The aim is to find the biaxial strain in the (010) plane at which TiNbV2O8 (Pm) has a maximum atomic spin moment of 1.130 μB, to within 0.009 μB. Calculations use PBEsol in VASP. The available settings are -2, -1, 0, +1 and +2 %. No other settings can be run.

The first run, at -1 %, gives 1.202 μB. Too high. A second run at -2 % is needed to see the trend. It gives 1.131 μB. The target is met within the tolerance, and the search is complete.